Suppose we need a formation energy of -1.8471 eV/atom, within 0.0900 eV/atom, and have 13 crystals that contain bismuth to choose from. Using PBEsol in VASP, we calculate the formation energy of one candidate after another.

Earlier calculations give the volume per atom of each candidate:

| candidate | structure | volume per atom (Å³) |
|---|---|---|
| BiSbTe3 | C2/m | 32.2 |
| Li2VBiO6 | P4/m | 11.2 |
| K2TaBiO6 | P4/mmm | 13.6 |
| Bi2Te3 | I4_1md | 36.1 |
| GaInBiSb | R3m | 33.2 |
| KNaHf4Bi2O12 | Pmm2 | 13.8 |
| ScFeBi2O6 | R-3 | 13.0 |
| CaMgMn2Bi4 | Pmm2 | 24.9 |
| Sn6BiAs3 | R-3m | 31.5 |
| KBiF6 | P4_2/mcm | 17.8 |
| RbLiBi2O6 | R32 | 14.0 |
| GaIn2BiP2 | P3m1 | 27.3 |
| Au3BiSe4 | C2/m | 22.5 |

Earlier results for crystals that contain bismuth show that those with a larger volume per atom mostly have a higher formation energy. We use this to guide the choice.

Starting with GaIn2BiP2, we get a formation energy of -0.1043 eV/atom.

This lies above the target. A crystal with a smaller volume per atom comes next, namely ScFeBi2O6 (13.0 Å³), and the result is -1.8047 eV/atom.

That is close enough to the target of -1.8471 eV/atom, so this crystal is the answer.